### Finding the right biaxial strain in the (0001) plane for the minimum direct gap of SiC (wurtzite)

We looked for the biaxial strain in the (0001) plane that brings the minimum direct gap of SiC (wurtzite) to 3.79 eV, with a tolerance of 0.02 eV, using PBEsol in FLEUR MaX-R8.1. Our choice was restricted to the settings we could actually run, which were -0.8, 0, +0.8 and +1.6 %.

The first run, at -0.8 %, gives 3.96 eV. The value from the first run, at the extreme setting, was too high. With only one direction left to go, we moved on to 0 %. This run gave 3.85 eV. Drawing a straight line through the last two results puts the target near +0.44 %, so we ran the closest available setting, +0.8 %, and got 3.75 eV. So the search ends without a match. The results for the neighbouring settings 0 % and +0.8 % bracket 3.79 eV, but both are outside the tolerance. We report +0.8 %, which is closest with 3.75 eV. A straight-line estimate between the two gives about +0.48 %.